For ZrHf3O8 (I-42m), we vary the biaxial strain in the (100) plane until the in-plane stress matches -4.70 GPa within 1.00 GPa. All runs use PET-OMAD-S in UPET. The available settings are limited to -2.4, -1.2, +1.2 and +2.4 %.

At +1.2 %, the first calculation yields 4.54 GPa.

The current value is too high. Since more stretching needs more tensile stress, the next run uses -2.4 % and gives -11.45 GPa.

A linear estimate from the last two runs places the target near -0.9 %. We run the closest available setting, -1.2 %, and obtain -5.18 GPa.

This satisfies the tolerance, and the search concludes.